This memo records a search for the strain along [001] under uniaxial stress at which PtIr7 (Fmm2) has a uniaxial stress of -16.2 GPa, within 1.0 GPa, using PBEsol in VASP. Only the settings -3, -1.5, +1.5 and +3 % can be run.

A first calculation at +1.5 % returns 6.8 GPa. Value so far: too high. Known behaviour: more stretching needs more tensile stress. Next setting: -3 %, result -16.8 GPa. This satisfies the tolerance, so no further runs are needed. Total: two runs. By interpolation between the runs, exactly -16.2 GPa corresponds to about -2.89 %.